## Al3Cu2Pt (Fmm2): finding the pressure that gives a chosen lattice parameter b

The task is to find the pressure that gives Al3Cu2Pt (Fmm2) a lattice parameter b of 8.4344 Å, to within 0.0050 Å. The lattice parameter b is calculated with EAM in LAMMPS. The settings open to calculation are 0, 1.5, 3 and 4.5 GPa.

The first run, at 0 GPa, gives 8.4760 Å. At this stage the value is too high. Because pressure usually shortens the lattice parameters, the search moves to 3 GPa. The result is 8.4005 Å.

A straight line through the last two runs reaches the target at about 1.7 GPa. The nearest available setting is 1.5 GPa, and it gives 8.4366 Å. At 1.5 GPa, the value of 8.4366 Å lies within the tolerance. The search ends after three runs.

The runs discussed so far are summarised in the table below, in the sequence in which they were performed.

```
pressure (GPa)   b (Å)
0               8.4760
3               8.4005
1.5             8.4366
```